Among 14 crystals that contain indium, one is wanted with a minimum direct gap of 0.42 eV, give or take 0.10 eV. The minimum direct gap comes from PBE calculations in SIESTA, run for one candidate at a time. The structures used here come from an earlier relaxation with PBEsol.

To guide the choice, the mean atomic mass is known for all candidates:

| candidate | mean atomic mass (u) |
|---|---|
| GaIn4P5 (Imm2) | 68 |
| Mg2Al3InO8 (R-3m) | 27 |
| ZnIn2Se4 (Aem2) | 87 |
| AlGaIn2N4 (P3m1) | 48 |
| ScInCd3O6 (R3m) | 54 |
| YAlInN3 (C2/m) | 45 |
| Sr3TaIn3Si2O14 (P321) | 46 |
| ScAl2InN4 (Imma) | 34 |
| LiInO2 (I4_1/amd) | 38 |
| AlGaIn2As3P (Cm) | 73 |
| Al3InO6 (R32) | 29 |
| In2HgSe4 (Aem2) | 107 |
| AlIn4As3P2 (C2) | 77 |
| ScAl2InO6 (P-3m1) | 31 |

Among crystals that contain indium, a higher mean atomic mass has mostly gone with a smaller minimum direct gap in earlier results. That is a useful guide for picking the next candidate. The first crystal calculated is Al3InO6. Its minimum direct gap is 3.77 eV. That is too high, so the next candidate has a higher mean atomic mass: ZnIn2Se4, with 87 u. It gives 1.05 eV. A linear estimate from the last two results points to a mean atomic mass of about 100 u. In2HgSe4, at 107 u, is the nearest of those left, and its result is 0.47 eV. That is close enough to 0.42 eV, which makes this the crystal the search was after.